### The density of crystals of three elements and the search for a specified value

The question addressed is which of 13 crystals of three elements reaches a density of 4.063 g/cm³, within 0.100 g/cm³. The density is obtained candidate by candidate from GFN1-xTB calculations in tblite.

Known values of the mean atomic mass are listed for each candidate in the table below.

```
candidate	structure	mean atomic mass (u)
W2MoS9	Cmmm	63
In3AsP2	P-4m2	80
In6SbP5	Cm	80
In5As4N	Cm	89
V4CN3	Pmmm	32
B8SbN7	Fmm2	19
Ga3In2P5	C2	59
Ga3AlAs4	P-43m	67
Be4Te3Se	P-43m	62
Si3Ge2C5	P3m1	29
Si5Sn2Pb	Pm	73
Al7Sb2P5	R3m	42
Si5Ge6Sn	Pm	58
```

In earlier results for crystals of three elements, the crystals with a higher mean atomic mass mostly also have a higher density. The search makes use of this.

1. The search begins with V4CN3, which gives 6.358 g/cm³.
2. As the result exceeds the target, the next candidate should have a lower mean atomic mass. B8SbN7, at 19 u, is chosen and yields 3.117 g/cm³.
3. A linear estimate from the two latest results gives a mean atomic mass of approximately 23 u. Of the candidates not yet calculated, Si3Ge2C5 lies nearest at 29 u, and it yields 4.109 g/cm³.

It is thus the crystal that was sought, and the search ends here.